Which shear strain between [100] and [001] gives Al4SeC2S (I-4) a band gap of 1.25 eV, within 0.01 eV, is the question here, and calculations with LDA in Quantum ESPRESSO settle it. Before these calculations, the crystal structures had been relaxed with r2SCAN. Only the settings 0, +1.8, +3.6 and +5.4 % enter the calculations, so the answer must come from among them.

The search starts at +1.8 %, where the result is 1.36 eV. We need a second point to find the direction, as the result is too high. At +5.4 %, the calculation yields 1.22 eV. The target sits between the values at +1.8 % and +5.4 %. The intermediate setting +3.6 % gives 1.29 eV. No available setting meets the target. The target of 1.25 eV lies between the results for +3.6 % and +5.4 %, which are neighbours, and +5.4 % comes closest with 1.22 eV. Linear interpolation between them places the target near +4.6 %.